Adjusting pressure to reach a chosen minimum direct gap in SrHfAl2O6 (R32)

Here the pressure is varied until the calculated minimum direct gap of SrHfAl2O6 (R32) lies within 0.010 eV of 5.896 eV. All runs use HSE06@PBE in GPAW 26.7.0. A prior relaxation with r2SCAN provided the crystal structures on which these calculations are based. The available settings are 0, 4, 8 and 16 GPa, and runs at any other setting are not possible.

A first calculation at 0 GPa yields 5.641 eV. With the starting setting at the edge of what is available and its result below the target, the search can only proceed in one direction. It moves to 8 GPa, where the calculation returns 5.779 eV.

Drawing a straight line through the two most recent results puts the target near 14.8 GPa, so the next run uses the closest available setting, 16 GPa, and obtains 5.899 eV. At 16 GPa, the value of 5.899 eV satisfies the target, so the search stops here after three runs.